# Choice of thickness of a film with (10-10) faces for a set surface energy of TiSiC2 (P6_3mc)

The question is at which thickness of a film with (10-10) faces the surface energy of TiSiC2 (P6_3mc) reaches 1.979 J/m², within 0.002 J/m². Calculations with PET-OMAD-S in UPET answer it. The permitted settings are 5.6, 8.4, 11.2 and 14 Å. Runs at other settings are not possible.

Starting at 5.6 Å gives a value of 1.871 J/m².

The first setting tried was the outermost one available. The value it produced was too low. Only one direction is left open. The next run uses 8.4 Å and returns 1.960 J/m².

The value moved toward the target without reaching it. The next setting is 14 Å. It yields 1.984 J/m².

The runs at 8.4 Å and 14 Å lie on either side of the target. A run at 11.2 Å, in between, gives 1.978 J/m².

The tolerance is met. The search is complete after four runs.